### Selection among crystals with the fcc structure by shear modulus

To find a crystal with a shear modulus of 8.02 GPa (tolerance 2.00 GPa) among 10 crystals with the fcc structure, we calculated candidates individually with SevenNet-0 in SevenNet. For each candidate, the table below lists the volume per atom from earlier calculations.

| candidate | volume per atom (Å³) |
|---|---|
| Fe | 10.67 |
| Au | 18.14 |
| Ir | 14.58 |
| Cu | 11.79 |
| Zr | 23.48 |
| Co | 10.93 |
| Pd | 15.47 |
| Ru | 13.94 |
| Mn | 10.80 |
| Al | 16.46 |

The choice of the next candidate was based on earlier results for crystals with the fcc structure, in which a larger volume per atom mostly accompanies a lower shear modulus. Starting with Ru, we obtain a shear modulus of 13.24 GPa. With the value above the target, we turned to Ir, whose volume per atom is larger at 14.58 Å³, giving 64.70 GPa. Contrary to expectation, Ir brought the result further away. Other factors besides the volume per atom play a role, and the search goes on. Next, Zr was chosen for its larger volume per atom of 23.48 Å³, since the previous value was too high. It yields 1.76 GPa. With the value below the target, we turned to Au, whose volume per atom is smaller at 18.14 Å³, giving 7.97 GPa. Since its value matches the target of 8.02 GPa within the tolerance, this crystal is the one that was looked for.